The question addressed is which thickness of a film with (100) faces brings the electron affinity of SnO2 (rutile) to 6.251 eV, within 0.020 eV. Answers are obtained from HSE06@PBE calculations carried out in GPAW 26.7.0. Structural relaxation was carried out beforehand with a different method, PBEsol. Within this study, a crystal can be evaluated at 4.8, 7.2, 9.5 and 11.9 Å only.

At 4.8 Å, the initial calculation yields 6.104 eV.
The first run lay at the limit of the available settings, and its value is too low. Of the settings left, 7.2 Å is taken next. The result is 6.240 eV.
This is within the tolerance around the target, and no further runs are needed. The search required two runs in total.